Goal: the strain along [100] under uniaxial stress that brings the transverse strain of Ti3Co2NiSi3 (Amm2) to -0.9 %, within 0.1 %. Each run is a calculation with PET-OMat-S in UPET 0.3.1. The calculations can be set up at -3, -1.5, +1.5 and +3 %, and at no other settings.

At -3 % the result is 1.1 %. The value so far is too high. Since a crystal that is stretched in one direction usually shrinks across it, the next run moves to -1.5 %, which gives 0.6 %. A linear estimate from the last two points puts the target near +3.0 %. I run at +3 %, the closest setting, and get -1.0 %. The target of -0.9 % is now met within the tolerance, so the search ends after three runs.